**Search over biaxial strain in the (001) plane for a target mean nearest-neighbour distance in IrTe2 (C2/m)**

At which biaxial strain in the (001) plane does the mean nearest-neighbour distance of IrTe2 (C2/m) come to 2.6297 Å, within 0.0020 Å? Calculations with r2SCAN in VASP are used to answer this. Runs are possible at -1, 0, +1 and +2 % only, so the answer has to be one of these settings.

Starting at 0 %, the calculation gives 2.6414 Å.

With the value too high, the choice of the next setting follows from the fact that stretching a crystal usually moves its atoms apart. It is -1 %, with a result of 2.6298 Å.

With this value inside the tolerance, the search stops after two runs.